The question was which of 12 crystals that contain niobium had a formation energy of -0.8663 eV/atom, within 0.1000 eV/atom. We calculated the formation energy one candidate at a time, with MS-B86bl in VASP.

Earlier calculations gave the mean nearest-neighbour distance of each candidate. The table lists them.

| candidate | mean nearest-neighbour distance (Å) |
|---|---|
| HfTaNbC3 (Imm2) | 2.2460 |
| NbNiGe (P6_3mc) | 2.4659 |
| NbW2Si6 (C222) | 2.5484 |
| NbMo2Si6 (C222) | 2.5469 |
| LiNbSe3 (R3c) | 2.4775 |
| Nb4W5 (P-3m1) | 2.7399 |
| TaNb2Mo3 (P4/mmm) | 2.7792 |
| BaNbO3 (cubic perovskite) | 2.2277 |
| LiNbS3 (R3c) | 2.3520 |
| Ba2TiNbO6 (Fm-3m) | 2.2032 |
| Nb2AlN (R-3m) | 2.3633 |
| NbFe3 (Cu3Au type) | 2.5830 |

For crystals that contain niobium, earlier data linked mean nearest-neighbour distance and formation energy. A larger mean nearest-neighbour distance mostly came with a higher formation energy. That guided which candidate we tried. The first candidate was BaNbO3. Its formation energy came out as -2.7487 eV/atom. That was too low. So a crystal with a larger mean nearest-neighbour distance came next: NbFe3, with 2.5830 Å. It gave 0.0340 eV/atom. We drew a straight line through the last two results. It reached the target at a mean nearest-neighbour distance of about 2.4680 Å. The closest remaining candidate was NbNiGe (2.4659 Å). It gave -0.4843 eV/atom. Fitting a straight line to the last two results gave a mean nearest-neighbour distance of about 2.3796 Å. The next run was on Nb2AlN, with 2.3633 Å. The value was -0.5570 eV/atom. That was too high. So a crystal with a smaller mean nearest-neighbour distance came next: LiNbS3, with 2.3520 Å. It gave -0.8564 eV/atom. This crystal met the target of -0.8663 eV/atom. The search ended.